The goal is a transverse strain of -0.43 % for FeCoNi2B4 (Pm), within 0.10 %. We look for the strain along [100] under uniaxial stress that gives it. The runs use r2SCAN in VASP 6.6.1. The catch is that runs exist for -3, -1.5, +1.5 and +3 % and for nothing in between.

At -3 %, the first run gives 1.02 %. The value came out too high. What we know is that a crystal that is stretched in one direction usually shrinks across it. So -1.5 % is the sensible next step. It gives 0.50 %.

A linear estimate from the last two points puts the target near +1.2 %. We run at +1.5 %, the closest available setting. That gives -0.49 %. This meets the target -0.43 % within the tolerance. No more runs are needed.

Every run described above is in the next table. The rows follow the order of the runs.

| strain (%) | transverse strain (%) |
|---|---|
| -3 | 1.02 |
| -1.5 | 0.50 |
| 1.5 | -0.49 |